# Finding the pressure at which Si3N4 (P6_3/m) reaches a target lattice parameter c

Question: at which pressure does the lattice parameter c of Si3N4 (P6_3/m) reach 2.914 Å, within 0.002 Å? Calculations with CHGNet 0.3.0 in the chgnet package answer it. Runs are possible only at 0, 3, 6 and 9 GPa.

We start at 0 GPa and get 2.927 Å.

Because pressure usually shortens the lattice parameters, a value that is too high calls for a step toward 6 GPa. That run yields 2.906 Å.

A linear estimate places the target at about 3.7 GPa. Since 3 GPa is the nearest available setting, the next run uses it and gives 2.914 Å.

That is within the tolerance. The search ends after three runs.